We search 16 crystals of four elements for one with a band gap of 6.751 eV to within 0.200 eV, computing each candidate in turn with GLLB-SC in GPAW. The crystal structures were relaxed beforehand with r2SCAN.

The table lists each candidate with its known mean atomic mass.

| candidate | structure | mean atomic mass (u) |
|---|---|---|
| Ba4SnPb3S8 | P1 | 97 |
| TiSiGeO6 | P2 | 27 |
| K2AgSbI6 | Fm-3m | 107 |
| SiGe2Sn3N8 | Pm | 46 |
| Zn2CdHgTe4 | Cm | 119 |
| AlIn3As2P2 | Pmm2 | 73 |
| SnPbSeS | Amm2 | 109 |
| Sr2HfTiO6 | Amm2 | 50 |
| ZrTi2Pb3O9 | Pmm2 | 64 |
| ZrHf2TiO8 | Cm | 52 |
| Ba2SrTi3O9 | P4/mmm | 43 |
| SrTe2C2N2 | C2/c | 56 |
| Zn4TeSe2S | I-42m | 72 |
| BaMg2AsP | P3m1 | 58 |
| Zn4Cd4Te5Se3 | Pm | 99 |
| Mg3Zn3Cd2O8 | Cm | 39 |

Prior data on crystals of four elements link a higher mean atomic mass with a smaller band gap in most cases. This relation directs the search. The search begins with ZrTi2Pb3O9. Its calculated band gap is 3.651 eV. This is too low, so a crystal with a lower mean atomic mass follows: TiSiGeO6, with 27 u. It gives 6.838 eV. No further candidates need to be examined, since this crystal meets the tolerance.